Using UPET with PET-OMAD-S, we calculate the density of 12 crystals that contain selenium one by one until one comes to 5.75 g/cm³, within 0.10 g/cm³. The table below lists the mean atomic mass of each candidate, which is already known:

| candidate | structure | mean atomic mass (u) |
|---|---|---|
| Na2Pd3Se4 | Fddd | 75.7 |
| Pb8Te7Se | Fmm2 | 164.4 |
| AlGaSeS2 | Cm | 48.0 |
| Y4Se3 | R-3m | 84.6 |
| Zr2CuSe4 | spinel | 80.3 |
| Cd2PbTe2Se | Imm2 | 127.7 |
| ZrSe2 | fluorite | 83.1 |
| Zn3Hg2SeS4 | Imm2 | 80.5 |
| ZnPb2SeS2 | I-4m2 | 103.8 |
| ZnGaInSe4 | I-4 | 80.8 |
| GeSeS | I2_12_12_1 | 61.2 |
| TeSe | P4/mmm | 103.3 |

For crystals that contain selenium, earlier results link a higher mean atomic mass to a higher density in most cases. Candidates are picked with this in mind. First, ZnGaInSe4: the result is 5.41 g/cm³. Since the value is below the target, we turn to Y4Se3, with a higher mean atomic mass of 84.6 u. It returns 5.66 g/cm³. With this, the crystal that was looked for is found.